# Finding the thickness of a film with (10-10) faces that gives V2AlC (P6_3/mmc) a chosen surface energy

The surface energy of V2AlC (P6_3/mmc) should come to 2.946 J/m², within 0.002 J/m². The question is which thickness of a film with (10-10) faces achieves this. Runs with PET-OMat-S in UPET 0.3.1 are used to find out. Settings are fixed in advance. They are 5, 7.6, 10.1 and 12.6 Å, and runs are possible at these only.

The search starts at 5 Å. The result is 2.776 J/m². The first run used the setting at one end of the range. Its value was too low. Only settings on one side remain. The next run uses 10.1 Å. It gives 2.941 J/m². The target is still ahead in the same direction. The next setting is 12.6 Å. It yields 2.947 J/m². This lies within the tolerance. The search took three runs.

This table repeats each run described above. The rows keep the original order.

<table>
<tr><th>thickness (Å)</th><th>surface energy (J/m²)</th></tr>
<tr><td>5</td><td>2.776</td></tr>
<tr><td>10.1</td><td>2.941</td></tr>
<tr><td>12.6</td><td>2.947</td></tr>
</table>